For CdO (rock salt), the share of Cd replaced by Sr is sought at which the bulk modulus equals 110.59 GPa to within 3.00 GPa. The calculations employ PBEsol and were run in VASP. Only the settings 0, 25, 50, 75 and 100 % are open to calculation in the present work.

The initial run was made at 75 % and produced 100.56 GPa.

As the value is too low and the direction of the dependence is not yet known, a second run followed at 25 %, with the result 126.08 GPa.

On a straight-line estimate through the last two results, the target lies at about 55 %. The next run was therefore made at 50 %, the nearest possible setting, and gave 111.49 GPa.

This value agrees with the target of 110.59 GPa within the tolerance, and the search ends here.

The following table records each of these runs in the sequence in which it was performed.

```
share replaced (%),bulk modulus (GPa)
75,100.56
25,126.08
50,111.49
```